Determination of the thickness of a film with (10-10) faces at which Ta2C (CdI2 type) reaches a specified density of states near the Fermi level

At which thickness of a film with (10-10) faces does the density of states near the Fermi level of Ta2C (CdI2 type) come to 0.98 states/eV per atom, to within 0.02 states/eV per atom? Calculations with PBEsol in VASP are used to answer this. Calculations are available only at the following settings: 5.4, 8, 10.7 and 13.4 Å.

The first run, at 10.7 Å, gives 0.69 states/eV per atom. This is below the target. Since a single run does not show which direction to take, a second run is made at 8 Å. It gives 0.84 states/eV per atom. The change went the right way but fell short of the target. The setting is therefore moved further, to 5.4 Å, where the result is 0.97 states/eV per atom. With this result inside the tolerance, the search is complete after three runs.